## Tuning the lattice parameter a of LiZnP (half-Heusler) by share of Zn replaced by Ga

We determine the share of Zn replaced by Ga for which the lattice parameter a of LiZnP (half-Heusler) comes to 5.7549 Å, within 0.0003 Å, by a sequence of calculations with MACE-MPA-0 in MACE 0.3.16. At settings other than 0, 6.25, 12.5 and 25 %, no runs could be done.

Starting at 25 %, one obtains 5.7691 Å. At the outermost setting the first result exceeds the target. The remaining candidates all lie on one side of it, so 12.5 % follows, with the result 5.7598 Å. A straight line fitted through the two latest points meets the target near 5.9 %. The closest setting available, 6.25 %, yields 5.7556 Å. Since the result moved toward the target without reaching it, the next run is made further on, at 0 %. It yields 5.7549 Å. With this value the tolerance is met, and the search is complete.